**Finding the biaxial strain in the (001) plane that sets the band gap of NaMgAs (P4/nmm)**

We seek the biaxial strain in the (001) plane that brings the band gap of NaMgAs (P4/nmm) to 1.114 eV. The tolerance is 0.005 eV. Calculations use LDA in GPAW. Calculations are available only at -2, -1, 0, +1 and +2 %.

A first run at 0 % yields 1.075 eV.

The value lies below the target. A second run, at −1 %, gives 1.098 eV and shows the direction.

A linear estimate from the last two runs gives about −1.7 %. We run at −2 %, the closest setting, and obtain 1.115 eV.

This is within the tolerance of the target, so the search stops.